Adjusting the uniaxial strain along y to reach a target volume per atom in Tl2S (antifluorite)

A value of the uniaxial strain along y is looked for at which the volume per atom of Tl2S (antifluorite) lies within 0.10 Å³ of 29.79 Å³. The calculations are done in the unnamed code with PBEsol. Runs are restricted to a fixed set of settings, namely -3.65, -2.19, 0 and +5.47 %.

First, the calculation is run at 0 %, giving 30.46 Å³. So far the result is too high. It is known that stretching a crystal usually gives it more volume. Accordingly, -3.65 % is tried next, and 29.35 Å³ is obtained.

If a straight line is drawn through the last two results, the target is reached at about -2.2 %. The run is made at the nearest available setting, -2.19 %, and gives 29.80 Å³. The difference from the target, 29.79 Å³, is now within the tolerance, so the search can be ended.

All runs described above are listed in the table below, in the order in which they were made.

```
strain (%)  volume per atom (Å³)
0                          30.46
-3.65                      29.35
-2.19                      29.80
```